**Searching crystals of space group Pmm2 that contain selenium for a target minimum direct gap**

We screened 14 crystals of space group Pmm2 that contain selenium for a minimum direct gap of 1.705 eV, within 0.100 eV, by calculating one candidate at a time with GLLB-SC in GPAW. All calculations used structures previously relaxed with PBEsol.

The previously known mean atomic mass of the candidates is tabulated below.

```
candidate    mean atomic mass (u)
Li2HfPbSe4                   89.4
Cd6Te2SeS3                   92.1
MgZnSeS                      50.2
ZrHfSe2O2                    76.6
Zn4TeSe2S                    72.4
BeCd2HgSe4                   93.8
ZnCdSeS                      72.2
ZnCdTeSe                     96.1
BeCd2PbSe4                   94.6
Mg2Cd4Te5Se                 101.3
Mg3ZnSeS3                    39.2
Zn2Cd4Te5Se                 108.1
LiZr2BiSe6                   87.2
Zn6Te2SeS3                   68.6
```

The selection relied on a trend observed earlier for crystals of space group Pmm2 that contain selenium: where the mean atomic mass was higher, the minimum direct gap was mostly smaller.

1. The calculation for BeCd2HgSe4, the first candidate, yielded 1.251 eV.
2. The result fell short of the target, so a candidate with a lower mean atomic mass was calculated next. For LiZr2BiSe6, with 87.2 u, the result was 1.710 eV.

This crystal was accordingly the one sought, and no further candidates were examined after two runs.